Adjusting strain along [100] under uniaxial stress to reach a target uniaxial stress in SiGe3 (P-4m2)

This section finds the strain along [100] under uniaxial stress at which the uniaxial stress of SiGe3 (P-4m2) comes to 1.877 GPa, within 0.200 GPa, using calculations with PBE in GPAW. Calculations are available only at -1.5, -0.75, +0.75 and +1.5 %.

The search begins at +0.75 %, which gives 0.936 GPa. The value found up to this point is too low. More stretching needs more tensile stress, so the search moves to +1.5 %, where the result is 1.838 GPa. That is close enough to the target of 1.877 GPa, and the search stops here.